## Searching crystals that contain phosphorus for a crystal with the minimum direct gap I need

Among 14 crystals that contain phosphorus, I looked for one with a minimum direct gap of 4.35 eV (within 0.20 eV), calculating the candidates one after another with LDA in Quantum ESPRESSO 7.5. Here are the values of formation energy for the candidates, all from earlier calculations:

```
candidate         formation energy (eV/atom)
CdP2O6 (P-31m)                         -2.24
Ga2In4As3P3 (Cm)                       -0.23
MgSiP2 (Pna2_1)                        -0.43
Al2In2As3P (Cm)                        -0.32
Al5BPN5 (P3m1)                         -1.46
ZrPCl (P-4m2)                          -1.01
NaGe3P3 (Pmc2_1)                       -0.17
Ga3SbAsP (Imm2)                        -0.23
GaBSbP (P3m1)                          -0.02
Al4SbAs2P (R3m)                        -0.38
In2BAsP2 (Imm2)                        -0.07
GaIn5P6 (Pm)                           -0.23
LaPO4 (Cmcm)                           -3.09
Al5As4P (I-4)                          -0.49
```

In earlier results for crystals that contain phosphorus, those with a higher formation energy have mostly had a smaller minimum direct gap, and this guides the choice here.

For the first candidate, Al4SbAs2P, the calculated minimum direct gap is 0.70 eV.

The result is too low, so a crystal whose formation energy is lower comes next. That is LaPO4 (-3.09 eV/atom), which gives 4.32 eV.

This crystal fits the requirement, so no further candidates need to be checked.